At what share of Ge replaced by Si does the lattice parameter b of BaGeO3 (P2_12_12_1) reach 5.7028 Å, within 0.0070 Å? Calculations with PBEsol in CP2K 2026.2 are used to answer this. Calculations are available only at 0, 25, 50, 75 and 100 %.

We start at 0 %, which gives 5.7748 Å. The value from the first run, at the end of the range, is too high. The search therefore continues on the one remaining side with 50 %, which yields 5.7017 Å. The target is reached at 50 %, where the value is 5.7017 Å. In total, two runs were made.